# Crystals that contain chromium screened for a target maximum atomic spin moment

One candidate at a time, rVV10 calculations in the unnamed code are used to find which of 14 crystals that contain chromium reaches a maximum atomic spin moment of 2.35 μB, to within 0.03 μB. Values of volume per atom for the candidates are known from earlier calculations and are given in the following table.

| candidate | structure | volume per atom (Å³) |
|---|---|---|
| CrGaS2Br2 | Pmm2 | 23.152 |
| CrClO | Pmmn | 16.035 |
| CrAlCl2O2 | Pmm2 | 15.600 |
| CrSe2 | P-3m1 | 20.866 |
| TiCrBr2O2 | Pmm2 | 18.352 |
| TiCrI6 | R3 | 34.882 |
| CrI3 | R-3 | 34.182 |
| CrCoCuS4 | P222 | 20.121 |
| CrCuBr4 | P2/m | 24.834 |
| CrGa2S4 | P-3m1 | 20.813 |
| Cr2SiGeSe6 | R3 | 22.896 |
| VCr2Te4Se2 | C2/m | 24.807 |
| CrPS3 | C2/m | 19.364 |
| CrSBr | Pmmn | 22.513 |

The selection was guided by earlier results for crystals that contain chromium, according to which those with a larger volume per atom mostly have a larger maximum atomic spin moment.

The search begins with Cr2SiGeSe6, which gives 2.84 μB. This is too high, so a crystal with a smaller volume per atom is taken next: CrClO, with 16.035 Å³. It gives 2.40 μB. Above target, hence a candidate with a smaller volume per atom: CrAlCl2O2 (volume per atom 15.600 Å³) gives 2.36 μB. This matches the target within the tolerance, and the search ends with this crystal.